The aim was to find the strain along [11-20] under uniaxial stress that brings the volume per atom of WS2 (P6_3/mmc) to 18.36 Å³, within a tolerance of 0.01 Å³, on the basis of rVV10 calculations carried out in VASP. Runs can be carried out only at -2.25, -1.5, -0.75 and 0 %, with no intermediate settings.

The first run, at -1.5 %, gives 18.45 Å³.

So far the value is too high. It is known that stretching a crystal usually gives it more volume, and the search therefore continues with -2.25 %, for which we obtain 18.36 Å³.

After two runs, the setting -2.25 % yields 18.36 Å³, which satisfies the target of 18.36 Å³.